Here the search runs over 9 sheets that contain sulfur: the aim is a minimum direct gap of 1.79 eV, within 0.05 eV, and each candidate is calculated on its own with rSCAN in VASP. Earlier calculations already give the mean nearest-neighbour distance of each candidate, as the table below shows.

```
candidate  mean nearest-neighbour distance (Å)
HfS2                                     2.538
SnS2                                     2.572
InSbTe2S                                 2.851
MoS2                                     2.403
GaS                                      2.331
BiSbS3                                   2.738
InBiTe2S                                 2.879
TiS2                                     2.420
PtS2                                     2.388
```

For sheets that contain sulfur, past results indicate that the mean nearest-neighbour distance and the minimum direct gap tend to move in opposite directions. A larger mean nearest-neighbour distance therefore points to a smaller minimum direct gap, which informs the next choice.

For TiS2, the first crystal calculated, the minimum direct gap is 0.64 eV. To bring the value up, the next choice has a smaller mean nearest-neighbour distance: GaS, at 2.331 Å, giving 3.12 eV. A straight line through the last two results puts the target at a mean nearest-neighbour distance of about 2.379 Å. The nearest of the remaining candidates is PtS2, at 2.388 Å, and it gives 2.16 eV. Joining the last two results with a straight line gives a mean nearest-neighbour distance of about 2.410 Å for the target, and among the remaining crystals MoS2 (2.403 Å) lies nearest. Its result is 1.78 eV. With that result, the search has found its crystal, after four runs.